The task is to determine at which pressure the density of InCu2Ag (F-43m) comes to 9.79 g/cm³ within 0.03 g/cm³. Each run is an r2SCAN+SOC calculation in the unnamed code. Runs are available only at 0, 2, 4, 6 and 8 GPa, and no intermediate settings may be used.

At 0 GPa, the starting point, the result is 9.41 g/cm³. So far the value is too low. Since pressure raises the density, the next setting should lie on the side that corrects this, and we therefore try 2 GPa, which gives 9.57 g/cm³.

A linear estimate from the last two points puts the target at roughly 4.7 GPa, so the next run is at 4 GPa, the nearest setting we can use. It yields 9.71 g/cm³. If the last two results are joined by a straight line, the target falls at about 5.1 GPa. We calculate at 6 GPa, the available setting nearest to it, and get 9.85 g/cm³. The search therefore ends without a setting that satisfies the tolerance. Between the neighbouring settings 4 GPa and 6 GPa the result passes through the target of 9.79 g/cm³, but neither run lands close enough to it. The best we can offer is 6 GPa, with 9.85 g/cm³. Interpolating linearly between the two results, we would expect to reach the target at about 5.1 GPa.